The task is to find a crystal with a surface energy of 1.192 J/m², within 0.030 J/m², among 14 films that contain indium. The surface energy of each candidate is computed separately with PBEsol in VASP 6.6.1.

Earlier calculations give the following values of mean nearest-neighbour distance for the candidates.

```
candidate	crystal structure	film	mean nearest-neighbour distance (Å)
Al2GaInSb2P2(010)	Cm	8.3 Å	2.449
Ga2InAs2P(100)	I-4m2	6.1 Å	2.446
NaInTe2(101)	I4/mcm	10.8 Å	2.891
Ga4InSbAs4(11-20)	R3m	4.1 Å	2.446
InAgSe2(11-20)	P3m1	4.3 Å	2.518
InSe(001)	Pnnm	12.4 Å	2.659
In2O3(0001)	R-3c	9.7 Å	2.083
InAu2Sn(100)	Pmn2_1	6.1 Å	2.752
ScAlInN3(11-20)	P3m1	6.2 Å	2.013
In2CuPS2(100)	I-4m2	6.0 Å	2.373
AlIn2P2N(11-20)	P3m1	5.8 Å	2.231
In3AsPN(11-20)	P3m1	4.0 Å	2.293
In2SbAs(11-20)	P3m1	8.9 Å	2.666
InAs(110)	zinc blende	8.8 Å	2.621
```

In earlier results for films that contain indium, crystals with a larger mean nearest-neighbour distance mostly have a lower surface energy. This rule, which applies to films that contain indium, directs the search.

A first calculation, for NaInTe2(101), yields a surface energy of 0.417 J/m². This is too low, so a crystal with a smaller mean nearest-neighbour distance is tried next: InAgSe2(11-20), whose mean nearest-neighbour distance is 2.518 Å. It gives 0.205 J/m². Contrary to the expected trend, InAgSe2(11-20) lies further from the target. The mean nearest-neighbour distance alone does not decide the outcome, and we proceed. Since the result was too low, the next candidate was chosen with a smaller mean nearest-neighbour distance. This was ScAlInN3(11-20) (2.013 Å), which gave 2.091 J/m². A linear estimate based on the last two runs points to a mean nearest-neighbour distance of about 2.254 Å. AlIn2P2N(11-20), at 2.231 Å, is the nearest remaining choice and gives 0.823 J/m². Linear estimate from the last two points: a mean nearest-neighbour distance of about 2.168 Å. The closest remaining candidate is In2O3(0001), at 2.083 Å, which gives 1.212 J/m². Since this agrees with the target 1.192 J/m², the crystal sought has been found.